Using rigid-ion Morse as run in LAMMPS, calculations are performed for Ba2TiSnO6 (P4/mmm) at several values of the biaxial strain in the (001) plane until its strain normal to the plane lies within 0.1 % of 0.5 %. Only the settings -1, -0.5, +0.5 and +1 % are available for the runs.

Starting at +1 %, the calculation returns −0.9 %.

A crystal that is stretched in a plane usually gets thinner across it, as is known from physics. With the current value too low, this fixes the side on which the next setting lies, and −0.5 % was therefore run. Its result was 0.5 %. With this result the target of 0.5 % is met within the tolerance, and the search ends.